The search covers 11 crystals of space group P4/mmm that contain ruthenium. Density of states near the Fermi level is calculated successively with LDA in FLEUR until a value within 0.04 states/eV per atom of 0.79 states/eV per atom is found. Input structures: relaxed with PBE. Mean atomic mass of the candidates, known in advance:

<table>
<tr><th>candidate</th><th>mean atomic mass (u)</th></tr>
<tr><td>TiRu2Mo</td><td>86.49</td></tr>
<tr><td>NbAlRu2</td><td>80.51</td></tr>
<tr><td>ZrRu2Mo</td><td>97.33</td></tr>
<tr><td>ZrRu2W</td><td>119.30</td></tr>
<tr><td>ZrCrRu2</td><td>86.34</td></tr>
<tr><td>TiNbRu2</td><td>85.73</td></tr>
<tr><td>AlCu2Ru</td><td>63.79</td></tr>
<tr><td>SrCaRu2O6</td><td>42.58</td></tr>
<tr><td>Cu6PdRuN2</td><td>61.68</td></tr>
<tr><td>Al2CuRu</td><td>54.64</td></tr>
<tr><td>Ru6SiGe</td><td>88.39</td></tr>
</table>

In earlier results for crystals of space group P4/mmm that contain ruthenium, mean atomic mass and density of states near the Fermi level mostly rise together: a higher mean atomic mass means a higher density of states near the Fermi level. This informs which candidate is tried. The first candidate is Al2CuRu. Its density of states near the Fermi level is 0.31 states/eV per atom. The value is too low. NbAlRu2, whose mean atomic mass is higher at 80.51 u, is calculated next and gives 0.32 states/eV per atom. The result falls short of the target. The next choice, ZrRu2Mo, has a higher mean atomic mass of 97.33 u and gives 1.24 states/eV per atom. Linear estimate from the last two results: mean atomic mass ≈ 89.10 u. Nearest remaining candidate: Ru6SiGe (88.39 u), result 1.74 states/eV per atom. The result for Ru6SiGe moved away from the target, contrary to the rule of thumb. Mean atomic mass is therefore not the only factor. Since the value is above the target, TiNbRu2 is chosen for its lower mean atomic mass (85.73 u). Result: 0.81 states/eV per atom. This crystal is the one that was looked for.